Using VASP at the HSE06 level, we calculate the ionisation energy of 14 films with (001) faces one at a time until a value of 6.90 eV, within 0.10 eV, is found. Structural relaxation was carried out beforehand at the PBEsol level.

Earlier calculations provide the band gap for every candidate, as summarised in the following table.

```
candidate       crystal structure                     film  band gap (eV)
TiO2(001)                  rutile                    7.4 Å            3.1
GeSnO4(001)                P2_1/c                    7.4 Å            2.2
Ba5P4(001)                   Pnma                    8.4 Å            1.2
Ca2MgO3(001)                    –  14 Å, Mg at the surface            4.4
InAuCl2(001)                    –   9 Å, Au at the surface            3.6
CsI(001)                rock salt                   11.4 Å            4.9
KF(001)                 rock salt                   16.0 Å            6.7
CuAgCl2(001)                    –  11 Å, Cu at the surface            2.4
LaTaO4(001)                P2_1/c                    7.6 Å            5.6
HfO2(001)                  P2_1/c                   10.3 Å            5.3
CaTe(001)               rock salt                    9.4 Å            2.6
Rb2CaH3Br(001)                  –  15 Å, Br at the surface            4.8
SiO2(001)                P4_32_12                    8.8 Å            5.3
PtSnS(001)                  P2_13                    6.1 Å            1.4
```

In the case of films with (001) faces, earlier work shows that a larger band gap is largely associated with a higher ionisation energy, and the search is steered accordingly.

For the first candidate, TiO2(001), the calculated ionisation energy is 6.65 eV. Since the result lies below the target, the next candidate should have a larger band gap. The choice is InAuCl2(001) (3.6 eV), giving 6.90 eV. This crystal therefore meets the criterion of 6.90 eV, and the search concludes after two runs.